**Finding the strain along [001] under uniaxial stress at which Na2Zn2SeC (P4mm) reaches a target band gap**

The question addressed here is which strain along [001] under uniaxial stress brings the band gap of Na2Zn2SeC (P4mm) to 0.623 eV, to within 0.008 eV, and it is answered by a series of PBEsol calculations with GPAW 26.7.0. Within the present set of calculations, the setting can take only the values -2.4, -1.2, 0, +1.2 and +2.4 %, and values in between are not accessible.

A first calculation at 0 % gives a value of 0.566 eV.

The result lies below the target. One run alone does not reveal the direction in which to move, so we try -2.4 % next and obtain 0.648 eV.

The linear estimate from the last two runs places the target at roughly -1.7 %, so the next run is made at -1.2 %, the nearest setting available. It gives 0.607 eV.

No setting reaches the target of 0.623 eV within the tolerance. The results for the neighbouring settings -2.4 % and -1.2 % lie on either side of it, and -1.2 %, with 0.607 eV, is the closer one. A straight line through both results crosses the target at approximately -1.7 %.